We look among 11 crystals that contain selenium for one with a minimum direct gap of 3.0 eV, to within 0.1 eV. Each candidate is calculated separately with HSE06@PBE in GPAW 26.7.0. Structural relaxation was done separately, with PBEsol, ahead of the calculations reported here. The candidates and their known mean atomic mass are listed below.

```
candidate         structure  mean atomic mass (u)
Mg3Zn2CdSe6            P3m1                  65.8
Zn2CdSe2S             I-4m2                  72.2
ZnCd3Se4                 Cm                  89.8
PbSe               P6_3/mmc                 143.1
Mg4Te3Se              P-4m2                  69.9
OsSnSe               Pmn2_1                 129.3
Ge3Sn3Te3SeS2            Cm                  91.7
KNaSe          half-Heusler                  47.0
ZnCdSe2              P6_3mc                  83.9
Mg3Te2Se              P-3m1                  67.8
Si2Se3S                  C2                  54.2
```

We rely on a trend seen earlier for crystals that contain selenium: where the mean atomic mass is higher, the minimum direct gap is mostly smaller. This helps decide which candidate comes next. Run 1: OsSnSe, giving 1.5 eV. To bring the value up toward the target, we try a lower mean atomic mass. ZnCdSe2, at 83.9 u, gives 1.6 eV. That is below the target, so the next candidate should have a lower mean atomic mass: KNaSe, whose mean atomic mass is 47.0 u. It gives 3.0 eV. This is close enough to the target, and the search among the candidates ends here after three runs.